Which of 15 crystals that contain antimony has an effective hole mass of 0.786 mₑ, within 0.030 mₑ? We calculate the effective hole mass for one candidate at a time, with r2SCAN in VASP 6.6.1.

Earlier calculations give the following band gap for the candidates:

| candidate | band gap (eV) |
|---|---|
| Ga4SbAs3 (Pmm2) | 0.5 |
| BaCa2PbBiSbS (I4mm) | 0.7 |
| Na2Mg2SbP (P4mm) | 1.3 |
| AlIn3SbAsP2 (Ima2) | 0.5 |
| BaMnSbF (P4/nmm) | 1.1 |
| Al2Ga4SbAs3P2 (Cm) | 0.8 |
| Al2GaInSb4 (R3m) | 0.4 |
| ZnInSbTe (R3m) | 0.6 |
| Sb2O3 (Fdd2) | 3.5 |
| AlGa3Sb3P (R3m) | 0.3 |
| Al3Ga3Sb4As2 (Pmm2) | 0.4 |
| AlGa2InSbAs3 (Cm) | 0.4 |
| Al5Sb2As2P (R3m) | 0.7 |
| Al2InSbP2 (Imm2) | 0.6 |
| Al3Ga3Sb2As4 (Cm) | 1.0 |

In earlier results for crystals that contain antimony, the effective hole mass is mostly larger where the band gap is larger. This is used to pick candidates.

The first calculation, for Al3Ga3Sb4As2, gives 0.143 mₑ.

The result is below the target, so the next candidate has a larger band gap. Na2Mg2SbP, at 1.3 eV, gives 0.495 mₑ.

Too low. We move to a larger band gap and take Sb2O3 (3.5 eV), which gives 1.056 mₑ.

With all three runs done, the search has not reached its target of 0.786 mₑ. The band gap sought should fall between 1.3 eV and 3.5 eV, as the results and the search rule indicate, but the untried candidates all lie outside that range. The closest value, 1.056 mₑ, belongs to Sb2O3.